## Tuning the mean nearest-neighbour distance of TaNb2N3 (Immm) by pressure

We look for the pressure that brings the mean nearest-neighbour distance of TaNb2N3 (Immm) to 2.1690 Å, to within 0.0005 Å, with PBEsol calculations run in VASP. You can run the calculation at 0, 1.5, 3 and 6 GPa, but at no other setting.

Starting point: 0 GPa, giving 2.1717 Å. The current result is too high. Because pressure usually brings the atoms closer together, the step goes to 3 GPa. It gives 2.1662 Å.

A straight line through the last two results points to roughly 1.5 GPa. We take 1.5 GPa, the nearest setting available, and get 2.1690 Å. The result is close enough to 2.1690 Å, and the search ends here.